### Dependence of the uniaxial stress of Sn (diamond) on the strain along [111] under uniaxial stress

For Sn (diamond), the strain along [111] under uniaxial stress is varied until the calculated uniaxial stress equals 0.563 GPa within 0.100 GPa. All runs use PET-OMat-S in UPET. Calculations are available only at the settings -2, -1, +1 and +2 %.

At +2 %, the first calculation yields 1.137 GPa. At this stage the value was too high. It is known that more stretching needs more tensile stress. The search therefore turned to +1 %, and the result was 0.536 GPa. The result falls within the tolerance, which ends the search after two runs.